For VW4Si10 (I4/mmm), the biaxial strain in the (100) plane is adjusted until the calculated volume per atom lies within 0.03 Å³ of 13.02 Å³. All runs use PET-OMAD-S in UPET. The set of permitted settings is restricted to -1, 0, +1 and +2 %.

At +2 % the calculation yields 13.59 Å³.

Present result: too high. Relevant relation: stretching a crystal usually gives it more volume. Next setting: +1 %. Result at +1 %: 13.40 Å³.

A straight line through the last two runs reaches the target at about -1.0 %. The nearest available setting is -1 %, which gives 13.03 Å³.

The deviation from 13.02 Å³ is within the tolerance. The search is complete after three runs.